Calculations with G0W0@PBEsol in VASP 6.6.1 are used to determine the biaxial strain in the (001) plane at which the minimum direct gap of ZnTe (zinc blende) equals 2.131 eV, within 0.020 eV. The geometries were taken from an earlier relaxation carried out with PBEsol. It is assumed that runs are possible at 0, +1, +2 and +3 % and at no other settings.

The first run, at +3 %, gives 1.926 eV.

At the first setting, which lies at one end of those available, the value is too low. It follows that the next candidate is +2 %. This run gives 2.025 eV.

If the last two points are joined by a straight line, the target is met at roughly +0.9 %. At +1 %, the nearest setting that can be used, the result is 2.128 eV.

This value is accepted, as it lies within the tolerance of the target.